Let us find the biaxial strain in the (001) plane at which CaSn3Se2S2 (P4/mmm) reaches an in-plane stress of -3.504 GPa, to within 0.300 GPa. We try settings one at a time, calculating each with the unnamed code at the PBEsol level. For this exercise, a calculation can be done at -2, -1, +1 and +2 %, but not in between or beyond these values.

Our first try is at -1 %, and it comes out at -1.635 GPa.

The value so far is too high. Since more stretching needs more tensile stress, the next setting should be -2 %. It gives -3.492 GPa. We are within the tolerance now, and the search stops.